Finding a crystal with a chosen Young's modulus among crystals that contain calcium

I look for a Young's modulus of 95.03 GPa, within 8.00 GPa, among 16 crystals that contain calcium. Each candidate is calculated separately with PBEsol in VASP 6.6.1. From previous calculations, the candidates have the following mean nearest-neighbour distances:

<table>
<tr><th>candidate</th><th>mean nearest-neighbour distance (Å)</th></tr>
<tr><td>Ca2ZrSnO6 (P4/mmm)</td><td>2.1909</td></tr>
<tr><td>BaCa2As2 (Cmc2_1)</td><td>3.0004</td></tr>
<tr><td>CaHfS3 (P3m1)</td><td>2.5910</td></tr>
<tr><td>NaCaP (P-62m)</td><td>2.8849</td></tr>
<tr><td>Ca2MgO3 (P-3m1)</td><td>2.2788</td></tr>
<tr><td>Sr2CaBiN (P4/mmm)</td><td>2.7229</td></tr>
<tr><td>Ba2CaPbO (P4/mmm)</td><td>2.8031</td></tr>
<tr><td>CaNbNO2 (P4mm)</td><td>2.0036</td></tr>
<tr><td>Ca2AsCl (P3m1)</td><td>2.8098</td></tr>
<tr><td>BaCaAlRuO6 (F-43m)</td><td>2.0753</td></tr>
<tr><td>BaCaO2 (P-6m2)</td><td>2.5263</td></tr>
<tr><td>CaMg2Bi2 (P-3m1)</td><td>2.9864</td></tr>
<tr><td>CaPb3S4 (Pm-3m)</td><td>2.9238</td></tr>
<tr><td>Ca3PbSe4 (Pm-3m)</td><td>2.9719</td></tr>
<tr><td>CaGe2 (I4/mmm)</td><td>2.8196</td></tr>
<tr><td>CaMgAsBr (Pmm2)</td><td>2.6720</td></tr>
</table>

Among crystals that contain calcium, a larger mean nearest-neighbour distance has mostly gone with a lower Young's modulus in earlier results. This guides my choice. First candidate: Ba2CaPbO. Result: 67.91 GPa. Too low a result was obtained, and the next candidate, CaMgAsBr, was picked for its smaller mean nearest-neighbour distance of 2.6720 Å. Its result is 13.13 GPa. Against expectation, CaMgAsBr ends up further from the target. Other things besides the mean nearest-neighbour distance matter. I carry on. Since the result is below the target, I picked Ca2MgO3, with a smaller mean nearest-neighbour distance of 2.2788 Å. Its result is 200.02 GPa. A straight line through the last two results puts the target at a mean nearest-neighbour distance of about 2.4997 Å. Of those left, BaCaO2 comes nearest, at 2.5263 Å. It gives 94.11 GPa. This crystal fits, which ends the search.